Calculations with HSE06 in the unnamed plane-wave code were run on 11 crystals of space group P2/m, one at a time, to find one whose band gap reached 1.61 eV within 0.10 eV. The calculations started from structures already relaxed with r2SCAN.

The table gives the known mean atomic mass of every candidate.

<table>
<tr><th>candidate</th><th>mean atomic mass (u)</th></tr>
<tr><td>HfTiMo2O8</td><td>45.52</td></tr>
<tr><td>BeSnPb2Te4</td><td>131.57</td></tr>
<tr><td>Zr2HfTiO8</td><td>44.73</td></tr>
<tr><td>MgSnPb2Te4</td><td>133.48</td></tr>
<tr><td>ZnSnPb2Te4</td><td>138.61</td></tr>
<tr><td>Li2YSbTe4</td><td>91.87</td></tr>
<tr><td>ZrTi3O8</td><td>30.23</td></tr>
<tr><td>HfTiW2O8</td><td>60.17</td></tr>
<tr><td>Li2YSbSe4</td><td>67.55</td></tr>
<tr><td>Li2YSbTe2Se2</td><td>79.71</td></tr>
<tr><td>HgSnPb2Te4</td><td>155.51</td></tr>
</table>

Earlier results for crystals of space group P2/m showed that those with a higher mean atomic mass mostly had a smaller band gap. This guided the choice of candidates. Started with ZnSnPb2Te4, which gave 0.00 eV. The last result was below the target. Next was Li2YSbTe4, chosen for its lower mean atomic mass of 91.87 u, and it gave 1.29 eV. From a straight line through the last two points, the target lay at a mean atomic mass of about 80.28 u. Li2YSbTe2Se2, at 79.71 u, was the closest match left, and it gave 1.09 eV. Contrary to the guide, Li2YSbTe2Se2 gave a result further from the target, which showed that the mean atomic mass was not all that counted. Search continued. Since the value was too low, the next candidate needed a lower mean atomic mass. Li2YSbSe4, at 67.55 u, was run and gave 1.60 eV. Its result lay within the tolerance, so this was the crystal looked for. The search ended after four runs.